Locating the pressure at which GaInCu2S4 (I-42m) attains a prescribed density

The question here is at which pressure the density of GaInCu2S4 (I-42m) reaches 4.778 g/cm³, within 0.020 g/cm³, and calculations with PET-OMAD-S in UPET 0.3.1 are used to answer it. The calculations, however, can be carried out only at the settings 0, 1.5, 3, 4.5 and 6 GPa, and the answer must therefore be sought among these values.

The search opens with a run at 0 GPa, which gives 4.693 g/cm³. It is known that pressure raises the density. With the current value too low, this fixes the side on which the search must continue, and the run with 3 GPa returned 4.861 g/cm³. Taking the last two results as lying on a straight line gives an estimate of about 1.5 GPa for the target. The closest setting available is 1.5 GPa, where the calculation gives 4.780 g/cm³. With this value inside the tolerance, the search comes to an end.